# Searching crystals that contain tantalum for a chosen density

Target: a density of 13.91 g/cm³, within 0.30 g/cm³. The candidates are 12 crystals that contain tantalum. We run PET-OMat-S calculations in UPET 0.3.1, one crystal after another. The mean atomic mass is already known for every candidate. It is listed below.

```json
[
  {"candidate": "TaNb2N3", "structure": "P-62m", "mean atomic mass (u)": 68.1},
  {"candidate": "TiTaO4", "structure": "Pmmm", "mean atomic mass (u)": 48.8},
  {"candidate": "TaNbC2", "structure": "Cm", "mean atomic mass (u)": 74.5},
  {"candidate": "TaCo6Mo", "structure": "P4/mmm", "mean atomic mass (u)": 78.8},
  {"candidate": "Ta5MoN6", "structure": "P-6m2", "mean atomic mass (u)": 90.4},
  {"candidate": "MgTaPt2", "structure": "P4/mmm", "mean atomic mass (u)": 148.9},
  {"candidate": "TaNb5C6", "structure": "R32", "mean atomic mass (u)": 59.8},
  {"candidate": "TiTa8AlC6", "structure": "P-6m2", "mean atomic mass (u)": 99.7},
  {"candidate": "TaVC", "structure": "P3m1", "mean atomic mass (u)": 81.3},
  {"candidate": "TaRuO4", "structure": "Cmmm", "mean atomic mass (u)": 57.7},
  {"candidate": "TaNb3VN5", "structure": "Cm", "mean atomic mass (u)": 58.1},
  {"candidate": "Ta5Ge3", "structure": "P6_3/mcm", "mean atomic mass (u)": 140.3}
]
```

For crystals that contain tantalum, earlier results link mean atomic mass and density. A higher mean atomic mass usually means a higher density. The choice follows that link.

The search begins with TaNbC2, which gives 10.91 g/cm³. This is too low. So we pick a crystal with a higher mean atomic mass: TiTa8AlC6, at 99.7 u. It gives 12.66 g/cm³. Below target. The next choice is Ta5Ge3, with a higher mean atomic mass of 140.3 u. Its result is 13.77 g/cm³. The result is close enough to the target. So this crystal is the one we wanted.